Selection of crystals of three elements by longitudinal speed of sound

Among 13 crystals of three elements, one with a longitudinal speed of sound of 9.56 km/s, within 0.20 km/s, was sought. Candidates were calculated one after another with PET-OMat-S, using UPET 0.3.1.

Each candidate's mean atomic mass had been known before the search and is given here.

```
candidate        mean atomic mass (u)
HfNb5B4 (P4/m)                   68.6
Fe2CoPt (Immm)                   91.4
NiCu2Pt (C2/m)                   95.2
Sc5AlN6 (P31m)                   28.0
InCo3O6 (R3)                     38.8
ScGaAu (P6_3mc)                 103.9
AlCuPt (Imma)                    95.2
NbAl10W (P312)                   45.5
ZnHg2Te3 (Imm2)                 141.6
ZrMoSi (Fmmm)                    71.8
Sc4AlN5 (R-3m)                   27.7
Mg3Zn2O5 (R-3m)                  28.4
KNa2P (Heusler)                  29.0
```

The choice of candidates followed earlier results for crystals of three elements, in which a higher mean atomic mass mostly came with a lower longitudinal speed of sound. The first candidate was ZrMoSi, whose longitudinal speed of sound came out as 6.40 km/s. Too low. The search moved to a lower mean atomic mass and chose Sc5AlN6, at 28.0 u, which gave 8.46 km/s. Since the value fell short of the target, the next candidate was Sc4AlN5, with a lower mean atomic mass of 27.7 u. Its result was 9.56 km/s. This was the crystal sought, and the search ended after three runs.